Out of 10 crystals of space group P3m1 that contain selenium, the goal is one with a band gap of 1.7 eV, within 0.1 eV. Candidates are calculated one after another with evGW0@r2SCAN in VASP. Before these calculations, the structures had been relaxed with a different method, r2SCAN. The table below gives the known mean atomic mass of each candidate.

| candidate | mean atomic mass (u) |
|---|---|
| MgSnPbSe3 | 97.85 |
| MgZn3Te2Se2 | 79.20 |
| Zn3CdTe2Se2 | 90.21 |
| MgCd2Se3 | 81.01 |
| Zn2CdSeS2 | 64.38 |
| MgZn2SeS2 | 49.69 |
| BeCd2Se3 | 78.46 |
| ZnCd3Se4 | 89.81 |
| Zn2BeSeS2 | 47.14 |
| MgZn3Se4 | 67.04 |

What helps in picking candidates is that, for crystals of space group P3m1 that contain selenium, earlier results mostly pair a higher mean atomic mass with a smaller band gap. First up is MgCd2Se3, with a band gap of 2.1 eV. Too high. A higher mean atomic mass should help, so ZnCd3Se4 is next, with a mean atomic mass of 89.81 u, and it gives 1.7 eV. So this crystal is the one, found after two runs.